The electron affinity of Si3H (single layer) is to be brought to 3.78 eV, within 0.02 eV, by adjusting the biaxial strain in its plane. All runs use LDA in GPAW 26.7.0. Results can be obtained at -2, -1, 0, +1 and +2 %. Intermediate or additional settings are not available.

A first calculation is made at 0 %, with the result 3.97 eV. Since the value is too high and the direction is not yet known, +1 % is tried next. The result is 4.05 eV. A straight line through the last two runs reaches the target at about -2.4 %. The nearest available setting, -2 %, gives 3.77 eV. The value is sufficiently close to the target of 3.78 eV, and the search is complete after three runs.

The runs described above are collected in the table that follows, ordered as they were performed.

```
strain (%),electron affinity (eV)
0,3.97
1,4.05
-2,3.77
```